**Crystals that contain aluminium: looking for a chosen elastic constant C11**

This search covers 11 crystals that contain aluminium. The goal is an elastic constant C11 of 339.5 GPa within 9.0 GPa, and we calculate candidates one at a time using PBEsol in the unnamed plane-wave code.

Earlier calculations give the formation energy of each candidate, listed below.

| candidate | formation energy (eV/atom) |
|---|---|
| ZrTa3Al2C2 (P3m1) | -0.6204 |
| Al3GaCd4As4S4 (R3m) | -0.5520 |
| Ta2Al5Cu (P4/mmm) | -0.1961 |
| NbAlPtRu (P4mm) | -0.6530 |
| Y3ScAl4In4N12 (P3m1) | -0.8658 |
| Ta3Al5 (P4/mmm) | -0.2274 |
| Al3CoRh (P3m1) | -0.6165 |
| Al5Sb4As (R3m) | -0.1616 |
| NbAl2Ru (I-4m2) | -0.3502 |
| AlAg7 (Fm-3m) | -0.0515 |
| AlIr2W (P4/mmm) | -0.6130 |

Past results for crystals that contain aluminium point the way: a higher formation energy has mostly come with a lower elastic constant C11, and the choice follows from that. Our first calculation is for NbAl2Ru and gives 234.1 GPa. Below the target. Al3GaCd4As4S4 has a lower formation energy, -0.5520 eV/atom, and gives 108.6 GPa. The result for Al3GaCd4As4S4 moved away from the target, against the rule of thumb, so the formation energy is clearly not all that counts. We carry on with the search. Because the result is too low, Y3ScAl4In4N12 is calculated next. Its formation energy of -0.8658 eV/atom is lower, and it yields 337.9 GPa. That fits the target of 339.5 GPa, so this crystal is the answer.